Sought: the biaxial strain in the (0001) plane that gives Mo2Se3S (P-6m2) an effective hole mass of 1.248 mₑ ± 0.010 mₑ. Method: PBE+D3(BJ). Program: VASP 6.6.1. Calculations are available only at -1.5, -1, -0.5 and 0 %.

The first run, at 0 %, gives 1.099 mₑ. Run 1 was placed at a boundary setting and returned a value below the target. All remaining candidates lie on one side of it. The next run, at -1 %, returned 1.246 mₑ. This is within the tolerance of the target, and the search ends.